The defect formation energy of gallium vacancies and the choice of a crystal

A defect formation energy of 2.83 eV, within 0.20 eV, is sought among 9 gallium vacancies, calculating the candidates one by one with MACE-MPA-0 in MACE.

For each candidate the outward shift of the neighbours is known from earlier calculations and appears in the following table.

```
candidate,crystal structure,defect,mean outward shift of neighbours (Å)
Ga4As3P,Amm2,"Ga vacancy (next to 4 As), cell of 31 atoms",-0.298
Ga2In3As4P,R3m,"Ga vacancy (site 1 of 2), cell of 29 atoms",-0.198
AlGa5P2N4,P3m1,"Ga vacancy (site 2 of 5), cell of 35 atoms",0.242
GaAlP2,P-4m2,"Ga vacancy, cell of 31 atoms",-0.126
Al2GaAs2P,Imm2,"Ga vacancy, cell of 29 atoms",-0.206
SrLaGaO4,I4mm,"Ga vacancy, cell of 34 atoms",0.112
CaGa2O4,spinel,"Ga vacancy, cell of 27 atoms",0.302
Ga2Ag2Te3S,C2,"Ga vacancy, cell of 31 atoms",-0.196
AlGa5P6,Pm,"Ga vacancy (site 5 of 5), cell of 23 atoms",-0.157
```

Among gallium vacancies, a larger outward shift of the neighbours has mostly come with a higher defect formation energy in earlier results, which guides the selection.

1. Starting with the Ga vacancy in Ga2Ag2Te3S, the result is 2.11 eV.
2. This result is too low, so a crystal with a larger outward shift of the neighbours is taken next: the Ga vacancy in GaAlP2, with an outward shift of the neighbours of −0.126 Å. It gives 2.94 eV.

This crystal matches the target, and the search ends here.